Which of 12 crystals that contain potassium has an elastic constant C11 of 70 GPa, within 10 GPa? Runs with MACE-MPA-0 in MACE 0.3.16 test one candidate at a time. Table: mean nearest-neighbour distance for each candidate, from earlier calculations.

```
candidate,structure,mean nearest-neighbour distance (Å)
K5Sr2As3,I4/mmm,3.3642
K2TaSbO6,P4/mmm,2.1752
K2ZrRuO6,Fm-3m,2.1481
KYCo2O6,P4/mmm,2.0422
KLuTe2,R-3m,3.1749
RbKCd2O3,R-3m,2.4453
KNbO3,cubic perovskite,2.1965
KAg2PS4,I-42m,2.3406
KLaZr2O6,P4/mmm,2.2487
K2PdF4,I4/mmm,2.2941
CsKMnH6,F-43m,1.9694
K4SeS4,P-43m,2.7552
```

For crystals that contain potassium, earlier results link mean nearest-neighbour distance and elastic constant C11. A larger mean nearest-neighbour distance mostly comes with a lower elastic constant C11. The choice below follows this.

KYCo2O6 is calculated first. The elastic constant C11 is 195 GPa. Above the target. Next candidate: RbKCd2O3, with a larger mean nearest-neighbour distance of 2.4453 Å. Result: 50 GPa. A straight line through the last two results puts the target at a mean nearest-neighbour distance of about 2.3897 Å. Of the candidates left, KAg2PS4 comes nearest with 2.3406 Å, and it gives 61 GPa. It matches 70 GPa within the tolerance. The search ends with this crystal.